### Setting the volume per atom of Si (P6_3/mmc) by strain along [1-100] under uniaxial stress

At what strain along [1-100] under uniaxial stress does the volume per atom of Si (P6_3/mmc) reach 20.004 Å³, within 0.030 Å³? Calculations with modified Tersoff in LAMMPS 22 Jul 2025 answer this. The available settings are -1.2, 0, +1.2 and +2.4 %. No others can be computed.

We start at +1.2 % and get 20.194 Å³. So far the result is too high. We know that stretching a crystal usually gives it more volume. That points to 0 %, which gives 20.052 Å³. The direction was right, the step too small. Next is -1.2 %, which gives 19.917 Å³. No setting meets the target of 20.004 Å³. The neighbouring settings -1.2 % and 0 % bracket it, but neither result is within the tolerance. The closer one is 0 %, with 20.052 Å³. A straight line between the two results reaches 20.004 Å³ at about -0.4 %.